Calculations with PBE+D3 in SIESTA 5.4.2, done one candidate at a time, were used to find which of 13 crystals of three elements has a volume per atom of 15.5 Å³, within 0.8 Å³.

Known beforehand for each candidate is its mean atomic mass:

| candidate | structure | mean atomic mass (u) |
|---|---|---|
| SbSeI | Pnma | 109.2 |
| MgHgS2 | P-4m2 | 72.3 |
| GaInSb2 | P-4m2 | 107.0 |
| MgZnO2 | Pm | 30.4 |
| Mg3AsP | Pmm2 | 35.8 |
| LiBC | P6_3/mmc | 9.9 |
| Sr5CdO6 | Pmmm | 53.9 |
| Al2SeS | P-6m2 | 41.2 |
| LaIO | P4/nmm | 93.9 |
| BaSrO4 | P4/mmm | 48.2 |
| ZnSnO3 | C2/m | 46.4 |
| GaIn3N4 | P-43m | 58.8 |
| AlAgTe2 | I-42d | 97.5 |

Among crystals of three elements, a higher mean atomic mass has mostly gone with a larger volume per atom in earlier results, so the search uses that.

LaIO first: 26.3 Å³. The result is too high. Sr5CdO6, whose mean atomic mass is 53.9 u and so lower, gives 16.4 Å³. From a straight-line estimate the target should lie at a mean atomic mass of about 50.3 u. Next is BaSrO4 (48.2 u), giving 15.7 Å³. BaSrO4 meets the target with 15.7 Å³, after three runs.